### Which of the crystals of space group I-42m that contain antimony has the wanted mean nearest-neighbour distance

To find which of 10 crystals of space group I-42m that contain antimony had a mean nearest-neighbour distance of 2.68 Å (tolerance 0.01 Å), I calculated the mean nearest-neighbour distance candidate by candidate using CP2K with LDA. I already had the mean atomic mass for all candidates:

| candidate | mean atomic mass (u) |
|---|---|
| Cu3SbS4 | 55.08 |
| RbAg2SbTe4 | 116.67 |
| KAg2SbTe4 | 110.87 |
| CsAg2SbTe4 | 122.60 |
| Ga4GeSb2Te | 90.33 |
| AlGaIn2Sb4 | 101.67 |
| Al4GeSb2Te | 68.96 |
| NaAg2SbTe4 | 108.86 |
| AlGaBi2Sb4 | 125.21 |
| Al3GaSb4 | 79.71 |

Among crystals of space group I-42m that contain antimony, earlier results showed mean atomic mass and mean nearest-neighbour distance mostly rising together: a higher mean atomic mass usually meant a larger mean nearest-neighbour distance. This guided the choice.

The first candidate was RbAg2SbTe4, and its mean nearest-neighbour distance came out as 2.85 Å. That was too high, so I took a crystal with a lower mean atomic mass next: Ga4GeSb2Te, with a mean atomic mass of 90.33 u. It gave 2.51 Å. The last two points, on a straight line, pointed to a mean atomic mass of about 103.50 u. Among the remaining crystals, AlGaIn2Sb4 with 101.67 u was closest. It gave 2.68 Å. The result was within the tolerance, so the search among the crystals ended here after three runs.